To find the share of Al replaced by Ga that brings the lattice parameter a of BaAl2O4 (P6_322) to 5.2332 Å (tolerance 0.0050 Å), we ran a series of r2SCAN calculations in the unnamed plane-wave code. Within this study, runs can be made at 0, 25, 50, 75 and 100 % and at no other setting.

At 0 %, the initial calculation yields 5.2035 Å. 25 % was tried next, because the first run, made at the end of the range of settings, gave a value that was too low and left candidates on one side only. It gave 5.2299 Å. Since this result is within the tolerance, no further runs were needed. In total, the search took two runs.